**Density screening of crystals of two elements**

We calculate the density of 13 crystals of two elements one by one with LDA in VASP 6.6.1 until one lands within 0.5 g/cm³ of 21.0 g/cm³. The mean atomic mass is known beforehand for each candidate:

```
candidate,structure,mean atomic mass (u)
NiIr,R-3m,125.46
SbAs3,R3m,86.63
Ti3Ga,I4/mmm,53.33
ZrRu,CsCl type,96.15
AuPt,R-3m,196.03
AsSe,P-3m1,76.95
Ru3Si2,P-3m1,71.88
GaP,R-3m,50.35
InAg,P4/mmm,111.34
Cd2Pt,antifluorite,139.97
SnS,rock salt,75.38
YF3,Immm,36.48
In2Se3,R-3m,93.31
```

Earlier results for crystals of two elements show that a higher mean atomic mass mostly goes with a higher density. This guides the choice of the next candidate.

1. The first candidate is SbAs3, with a density of 6.4 g/cm³.
2. Too low. The next choice is Cd2Pt, with a higher mean atomic mass of 139.97 u, and it returns 11.3 g/cm³.
3. To raise the value, we pick a crystal with a higher mean atomic mass, AuPt at 196.03 u. It gives 20.7 g/cm³.

The result lies within the tolerance, so this is the crystal we look for, found after three runs.